**Searching films that contain antimony for a chosen ionisation energy**

We looked among 8 films that contain antimony for one whose ionisation energy came to 8.53 eV, within 0.10 eV, calculating one candidate after another with r2SCAN+D3(BJ)-ATM in the unnamed plane-wave code.

Below are the candidates together with their band gap, as found in earlier calculations.

| candidate | crystal structure | film | band gap (eV) |
|---|---|---|---|
| Ga2SbAs(11-20) | P3m1 | 6.3 Å | 0.71 |
| RbSbF6(11-20) | R-3 | 3.9 Å | 6.67 |
| Ga2SbP(11-20) | R3m | 4.1 Å | 1.74 |
| Ga2BSbAs2(11-20) | P3m1 | 3.9 Å | 1.53 |
| AgSbS(100) | Pnma | 6.2 Å | 0.57 |
| In4CdSb4S(11-20) | R3m | 4.5 Å | 1.46 |
| AlInSbAs(11-20) | P3m1 | 15.3 Å | 1.01 |
| GaInSb2(100) | Pmn2_1 | 8.9 Å | 0.89 |

Previous calculations on films that contain antimony had shown a tendency for the ionisation energy to be higher when the band gap was larger. That tendency guided which candidate came next. The calculation for In4CdSb4S(11-20), the first candidate, gave 5.09 eV. The value was too low, pointing to a larger band gap. The next candidate, RbSbF6(11-20) with 6.67 eV, gave 9.99 eV. The value was too high, pointing to a smaller band gap. The next candidate, Ga2SbP(11-20) with 1.74 eV, gave 5.39 eV. The search ended without a match. Judging by the results so far and the rule that had guided the search, the crystal we wanted should have had a band gap between 1.74 eV and 6.67 eV, yet none of the untried candidates fell in that range. The closest result, after three runs, was that of RbSbF6(11-20), at 9.99 eV.